This page records a search for the biaxial strain in the (001) plane at which the volume per atom of Si9Ge5 (C2) comes to 22.99 Å³, with a tolerance of 0.03 Å³. All runs use GFN1-xTB in tblite 0.8.0. The set of possible runs is fixed: -0.8, 0, +0.8 and +1.6 %.

The first run, at −0.8 %, gives 22.58 Å³. The current value is too low. It is known that stretching a crystal usually gives it more volume, so +0.8 % is the sensible next step. The run at +0.8 % gives 23.01 Å³. This is within tolerance. The answer is +0.8 %, where the value is 23.01 Å³, found after two runs.